The search looked for a density of 7.068 g/cm³, within 0.200 g/cm³, among 9 crystals that contain iron. Each candidate was calculated in turn in VASP at the PBE level. For all candidates, the mean atomic mass was known beforehand:

```
candidate      structure  mean atomic mass (u)
FeAsO4              Cmcm                 32.46
Fe2Co6Ni6PdPt       I4mm                 69.93
Fe4Ni3PdB8            Cm                 37.02
ZnFe6Si             P2/m                 53.57
FeNi                P2/m                 57.27
Fe6SnAs            P-6m2                 66.09
Fe2CoPt             Pmmm                 91.43
FeSbO3               R3c                 45.12
ZrNbFe4            F-43m                 67.92
```

For crystals that contain iron, earlier results indicated that the density was mostly higher where the mean atomic mass was higher. This rule guided the search.

1. First, FeSbO3 was taken, giving a density of 5.669 g/cm³.
2. Too low. The search moved to a higher mean atomic mass and chose FeNi, at 57.27 u, which gave 8.392 g/cm³.
3. Drawing a straight line through the previous two results pointed to a mean atomic mass of about 51.36 u. Among those left, ZnFe6Si (53.57 u) was closest. Its result was 7.543 g/cm³.

After three runs, the search ended without a match. The results so far and the rule that guided the search placed the mean atomic mass of the wanted crystal between 45.12 u and 53.57 u, but none of the untried candidates fell in that range. The closest result was that of ZnFe6Si, at 7.543 g/cm³.